## On the pressure required for a prescribed lattice parameter b of Sr6ZnRu2O12 (C2/m)

We determine the pressure at which the lattice parameter b of Sr6ZnRu2O12 (C2/m) reaches 5.499 Å to within 0.006 Å, using PBE calculations performed with GPAW. In the present work, only the settings 0, 3, 6 and 9 GPa were accessible to calculation.

We begin at 0 GPa, which gives 5.543 Å. The value obtained so far is too high. Since pressure usually shortens the lattice parameters, the next run used 6 GPa, which gave 5.457 Å. From a linear estimate through the last two points, the target is expected near 3.1 GPa. We therefore run at 3 GPa, the closest available setting, and obtain 5.497 Å. With this result inside the tolerance, the search is complete after three runs in total.